This part searches for a value of the pressure that brings the lattice parameter c of WSnTe3Se (P3m1) to 14.262 Å. Results within 0.030 Å count as a match. The method is rev-vdW-DF2, and the program is VASP. We were limited to runs at 0, 1, 2 and 3 GPa.

The first run, at 0 GPa, gives 14.504 Å.

So far the result is too high. Since pressure usually shortens the lattice parameters, the next setting should be 1 GPa. The run with 1 GPa gives 14.278 Å. The target is met at 1 GPa. The value there is 14.278 Å. The whole search used two runs.